The search covers 11 crystals of space group P4/mmm and seeks a density of 5.70 g/cm³, within 0.10 g/cm³, using PBE in VASP for one candidate after another.

The following table lists the mean atomic mass of each candidate, which is already known.

```
candidate  mean atomic mass (u)
Li2TlB                    57.27
GaP3                      40.66
Si3Ge2                    45.90
LiSnF3                    36.53
KZn3                      58.81
TiH2Cl                    21.33
Mg3Te2O                   57.35
MgBeTe3                   83.22
K                         39.10
Na3Zn2N                   35.62
NaPdC                     47.14
```

For crystals of space group P4/mmm, earlier results link a higher mean atomic mass to a higher density in most cases. The choice of the next candidate follows this trend.

The first candidate is K. Its density is 0.78 g/cm³.

Since the value lies below the target, the search picks KZn3, whose mean atomic mass of 58.81 u is higher. It gives 3.91 g/cm³.

Too low. A candidate with a higher mean atomic mass follows, namely MgBeTe3 at 83.22 u, and yields 5.76 g/cm³.

The search ends here, after three runs, with this crystal as the answer.